Problem: at which pressure does the change in volume per atom of TiRuS4 (Cmmm) reach -3.0 %, within 0.4 %? Calculations with PBEsol in Quantum ESPRESSO answer this. Runs can be carried out at 2.5, 5, 7.5 and 10 GPa and at no other setting.

A first calculation at 2.5 GPa returns -2.0 %. The first run, made at the end of the available range, gave too high a value. This leaves the settings on one side only. Of these, 5 GPa is next, and it yields -3.8 %. Between 2.5 GPa and 5 GPa there is no further setting, and the target -3.0 % falls between their results. Neither is within the tolerance. The best available setting is 5 GPa, which gives -3.8 %. Interpolating linearly gives an estimate of about 3.9 GPa.